The question is which biaxial strain in the (0001) plane brings the mean nearest-neighbour distance of Ta4WC5 (R-3m) to 2.2199 Å, within 0.0010 Å. Runs with PBE in VASP are used to find it. The available runs cover the settings -1.5, -0.75, 0, +0.75 and +1.5 %. No other setting can be run.

The first run, at 0 %, gives 2.2242 Å. The value obtained so far was too high. It is known that stretching a crystal usually moves its atoms apart. The next run therefore used −1.5 %, on the side this points to. It gave 2.2107 Å. A straight line through the last two runs reaches the target at about −0.48 %. The nearest available setting is −0.75 %, which gives 2.2174 Å. Between the neighbouring settings −0.75 % and 0 %, the result passes the target of 2.2199 Å. Neither of the two results is close enough to count. The closest is the one for −0.75 %, at 2.2174 Å. The target would be reached at about −0.47 % if the result varied linearly between them.

The runs described above are summarised below in chronological order.

| strain (%) | mean nearest-neighbour distance (Å) |
|---|---|
| 0 | 2.2242 |
| −1.5 | 2.2107 |
| −0.75 | 2.2174 |